Which of 13 crystals that contain aluminium has a transverse speed of sound of 4.30 km/s, within 0.05 km/s? To answer this, the transverse speed of sound is calculated candidate by candidate at the rigid-ion Morse level using LAMMPS. The candidates and their known values of the mean atomic mass are given in the following table.

| candidate | structure | mean atomic mass (u) |
|---|---|---|
| ZnAl2O4 | spinel | 26.19 |
| LiAlO2 | R-3m | 16.48 |
| ZrTiAl4O10 | Amm2 | 25.44 |
| MgSc2ZnAl2O8 | Imm2 | 25.83 |
| Al2SnO5 | Cmcm | 31.58 |
| BaZrAl2O6 | P2_1/c | 37.85 |
| Al4GeO8 | C2/m | 23.73 |
| ScAlO3 | P4/mbm | 23.99 |
| ScAlO3 | Imma | 23.99 |
| ScAlO3 | C2/m | 23.99 |
| ScZnAlO4 | R3m | 28.76 |
| Ti2AlCuO6 | R3 | 28.23 |
| Al2O3 | C2/m | 20.39 |

Among crystals that contain aluminium, previous calculations show that a higher mean atomic mass generally accompanies a lower transverse speed of sound. The selection is informed by this correlation.

1. We begin with Al2SnO5, for which the transverse speed of sound is 4.17 km/s.
2. As this falls short of the target, a crystal with a lower mean atomic mass is chosen next: ScZnAlO4, with 28.76 u, which gives 4.01 km/s.
3. The calculation for ScZnAlO4 runs against the rule of thumb, moving away from the target, so the mean atomic mass cannot be the only guide. We continue with the remaining candidates. Since the result lies below the target, the next candidate should have a lower mean atomic mass. The choice is MgSc2ZnAl2O8 (25.83 u), giving 4.45 km/s.
4. A linear estimate from the last two results suggests that the target corresponds to a mean atomic mass near 26.83 u. The nearest remaining candidate is ZnAl2O4, with 26.19 u, which yields 4.33 km/s.

The target is reproduced within the tolerance, and this crystal is accordingly selected.